**Search for a given formation energy among crystals of three elements**

Among 9 crystals of three elements, the one sought has a formation energy of -0.60 eV/atom, allowing 0.10 eV/atom. Its formation energy is obtained candidate by candidate with r2SCAN in VASP.

The table lists the mean nearest-neighbour distance for each candidate, known from earlier calculations.

\begin{tabular}{lrr}
\hline
candidate & structure & mean nearest-neighbour distance (Å) \\
\hline
Pb2TeSe & Pm & 3.0952 \\
La2Se2S & P-6m2 & 2.9163 \\
CaSn3Se4 & Pm-3m & 3.0039 \\
InCu2Ag & Pm & 2.6427 \\
CaNbO3 & R-3c & 2.0962 \\
HfNbO4 & C2/m & 1.9655 \\
Ru2Si3Ge & Pn-3m & 2.4676 \\
MgZrO3 & R3c & 2.0411 \\
Na2HgI4 & I-4 & 2.9074 \\
\hline
\end{tabular}

The choice is guided by earlier results for crystals of three elements: those with a larger mean nearest-neighbour distance mostly have a higher formation energy.

1. A first calculation, for HfNbO4, yields -3.28 eV/atom.
2. The value is below the target. A candidate with a larger mean nearest-neighbour distance, Na2HgI4 at 2.9074 Å, gives -1.08 eV/atom.
3. Since the result falls short of the target, Pb2TeSe follows, its mean nearest-neighbour distance being larger at 3.0952 Å. The result is -0.58 eV/atom.

This crystal matches the target of -0.60 eV/atom and is the one that was looked for. The search ends after three runs.